The question is at which biaxial strain in the (001) plane the net spin moment per atom of Fe7Ni (C2/m) comes to 1.783 μB, within 0.007 μB. It is settled by LDA calculations run in VASP. We can run at -2, -1, 0, +1 and +2 %, nothing in between.

Run one is at 0 % and gives 1.815 μB. Too high. With one point the direction is unknown, so the next run is at +1 %, giving 1.851 μB. The last two runs give a linear estimate of about -0.9 %. Nearest available: -1 %, with 1.781 μB. Close enough to 1.783 μB, and the search stops here.